To find which of 11 crystals of two elements has an effective hole mass of 0.579 mₑ within 0.030 mₑ, I calculated the candidates one by one using FLEUR at the LDA (VWN) level. The structures used here had previously been relaxed with PBEsol.

Earlier calculations provide the following values of the band gap for the candidates.

```
candidate    structure  band gap (eV)
BP         zinc blende           1.17
TiO2          I4_1/amd           2.03
BeSe          wurtzite           3.07
AlH3              R-3c           2.18
SnC        zinc blende           0.82
ZnO        zinc blende           0.64
BeS           wurtzite           3.41
MgS          rock salt           2.59
BAs        zinc blende           1.13
BeO           wurtzite           7.57
AlP        zinc blende           1.46
```

Among crystals of two elements, a larger band gap has mostly gone with a larger effective hole mass in earlier results. This guided the choice of candidates.

1. I began with BeO, which gave 1.040 mₑ.
2. The value was too high. BeS has a smaller band gap (3.41 eV) and gave 0.572 mₑ.

This crystal is the one that was sought, and the search ended after two runs.